The aim is to find, among 9 crystals that contain magnesium, one whose elastic constant C33 is 39.6 GPa to within 5.0 GPa. Each candidate is calculated in turn with PBEsol, using VASP 6.6.1. From earlier calculations, the formation energy is already known for every candidate:

| candidate | formation energy (eV/atom) |
|---|---|
| Mg2AlCuSe4 (I-42m) | -0.89 |
| MgHgSe2 (P3m1) | -0.69 |
| MgBeCd2Te4 (P3m1) | -0.41 |
| Mg5HgO6 (P-6m2) | -2.24 |
| SrMgTe2 (R-3m) | -1.25 |
| CaMgZnO3 (P3m1) | -2.28 |
| BaMg4 (I4/mmm) | 0.02 |
| MgTlBi (P4/nmm) | -0.17 |
| Mg2Zn2CdSe5 (I-4m2) | -0.85 |

Past results for crystals that contain magnesium point the way: a higher formation energy has mostly come with a lower elastic constant C33, and the choice follows from that.

We start with Mg2AlCuSe4, which gives an elastic constant C33 of 78.2 GPa. The result is too high, so the next formation energy should be higher. MgBeCd2Te4 has -0.41 eV/atom. It gives 85.5 GPa. This time the rule of thumb did not hold: MgBeCd2Te4 took us further from the target. So the formation energy is not all that matters here. The search goes on. Being too high, this points towards a higher formation energy. The candidate BaMg4, with a formation energy of 0.02 eV/atom, gives 38.7 GPa. That fits the target of 39.6 GPa, so this crystal is the answer.